At which strain along [001] under uniaxial stress does Li2O (antifluorite) have a band gap of 5.120 eV? We accept a deviation of 0.010 eV. The calculations use BLYP in VASP 6.6.1. The available settings are 0, +1.5, +3 and +4.5 %. No other values can be used.

First we calculate at 0 %. This gives 5.275 eV. The result of the first run, at an end setting, is too high. This leaves settings on one side only. So +3 % is the next choice. It gives 5.157 eV. A straight line through the last two points crosses the target near +3.9 %. The closest setting we can run is +4.5 %. It gives 5.098 eV. The closest result is 5.098 eV, from +4.5 %. It is still outside the tolerance. The target 5.120 eV lies between the results for the neighbours +3 % and +4.5 %. A straight line between these results crosses the target at about +3.9 %.